At what strain along [11-20] under uniaxial stress does the mean nearest-neighbour distance of Te (P3_121) come to 2.9339 Å, give or take 0.0004 Å? This search answers the question with PBE+D3 calculations run in CP2K. Runs are available at -2, -1, 0, +1 and +2 % and at no other settings.

At 0 %, the starting point, the calculation yields 2.9376 Å. The value lies above the target. One point does not show the direction of change, so we try -2 % next and get 2.9387 Å. That moved away from the target. We therefore try +2 %, on the opposite side, and get 2.9304 Å. The target is bracketed by the runs at 0 % and +2 %. A run at +1 %, in between, gives 2.9339 Å. That is within the tolerance, and the search stops here, after four runs in total.